Which of 16 crystals that contain lithium reaches a mean nearest-neighbour distance of 2.491 Å within 0.040 Å? We answer this by calculating each candidate in turn with PBE in ABINIT 10.8.3.

Each candidate comes with a known mean atomic mass, listed below.

| candidate | mean atomic mass (u) |
|---|---|
| Li2AsPSe4 (P1) | 54 |
| Li4GeS4 (Cmcm) | 25 |
| CaLi2I4 (P-42m) | 80 |
| LiClO4 (Cmcm) | 18 |
| LiGaInCuO4 (P3m1) | 40 |
| Li4GeO4 (Cmcm) | 18 |
| Li3Al2GaO6 (P31m) | 20 |
| LiPd3 (Cu3Au type) | 82 |
| LiAsSe2 (Cc) | 60 |
| Li2SiO3 (Cmc2_1) | 15 |
| Li6TeO6 (R-3) | 20 |
| Li6WO6 (R-3) | 25 |
| Li3PSe2S2 (Fmm2) | 34 |
| LiPN2 (I-42d) | 16 |
| LiCuCl2 (P4/mmm) | 35 |
| LiAs (P4/mmm) | 41 |

The choice follows a trend in earlier results for crystals that contain lithium: a higher mean atomic mass usually comes with a larger mean nearest-neighbour distance.

Our first calculation, on Li2SiO3, returns 1.735 Å.

The value falls short, so we move to Li2AsPSe4, with a higher mean atomic mass of 54 u. It returns 2.432 Å.

A linear estimate from the last two results suggests a mean atomic mass of about 57 u. Among those left, LiAsSe2 is nearest, at 60 u. Its result is 2.496 Å.

The search therefore ends with this crystal after three runs.